We want to find the pressure at which Mg3Sb2 (P-3m1) has a density of 4.36 g/cm³, to within 0.06 g/cm³, using PBE in the unnamed code. Because runs can only be done at -2, -1, 0, 0.3, 0.7, 1.5, 1.8, 3, 5, 7.5, 9, 10, 18, 30, 45 and 60 GPa, the question has to be settled at one of these settings.

Starting from 0 GPa, the result is 3.95 g/cm³. Our current value is too low. Physics points the way here: pressure raises the density. Following that, we moved to 5 GPa and obtained 4.35 g/cm³. That is close enough to the target of 4.36 g/cm³, and no further runs are needed.